Using PET-OMat-S in UPET 0.3.1, I searched for the strain along [010] under uniaxial stress that brings the volume per atom of HfTi3Si4 (Pm) to 15.727 Å³, within 0.009 Å³. The settings are limited to 0, +1, +2 and +3 %, so any run has to use one of them.

I began with a run at 0 % and got 15.546 Å³.

The value so far is too low. Since stretching a crystal usually gives it more volume, I moved to +2 %, which gave 15.668 Å³.

A straight line through the last two runs reaches the target at about +3.0 %. The nearest setting available is +3 %, and it gave 15.730 Å³.

Since this lies within the tolerance, no further runs were needed. The search took three runs in total.